At which pressure does the mean nearest-neighbour distance of Ta2Pb2O7 (Fd-3m) reach 2.0973 Å, within 0.0020 Å? This is answered here by calculations with PBE in SIESTA. For reference, the available settings are 0, 3, 6 and 12 GPa, and no others.

The search starts at 6 GPa, with a result of 2.0883 Å.
The value so far is too low. Since pressure usually brings the atoms closer together, the next run moves to 3 GPa, which gives 2.0981 Å.
That is close enough to the target of 2.0973 Å, and the search stops here.